At what biaxial strain in the (001) plane does the density of Zr2TiMoN4 (I-4m2) reach 7.458 g/cm³, within 0.020 g/cm³? We answer this with calculations using r2SCAN in VASP 6.6.1. Only the following settings are available for runs: -2, -1, 0, +1 and +2 %.

The first run, at +2 %, gives 6.994 g/cm³. At this stage the value is too low. Physics helps with the next step: stretching a crystal usually lowers its density. We therefore choose 0 %, which gives 7.218 g/cm³. The linear estimate from the last two runs is about -2.1 %. The nearest setting we can use is -2 %, and it yields 7.450 g/cm³. The value falls within the tolerance, so no further runs are needed. In all, the search took three runs.